In this example we wanted to know at which biaxial strain in the (110) plane the strain normal to the plane of Sr2ZrTiO6 (I4/m) reached 1.057 %, within 0.200 %. We answered this with PET-OMat-S calculations in UPET 0.3.1. We restricted ourselves to -3, -1.5, +1.5 and +3 %, because no calculations could be carried out at any other setting.

We started at +3 % and got -1.628 %. At this point the value was too low. We knew that a crystal that is stretched in a plane usually gets thinner across it, so we chose +1.5 % as the next setting, on the side that this pointed to. It gave -0.863 %.

The direction was right and the step too small. A run further on, at -1.5 %, gave 0.976 %. The value lay within the tolerance, and the search was complete after three runs.

The following table summarizes each run described above, from the first to the last.

| strain (%) | normal strain (%) |
|---|---|
| 3 | -1.628 |
| 1.5 | -0.863 |
| -1.5 | 0.976 |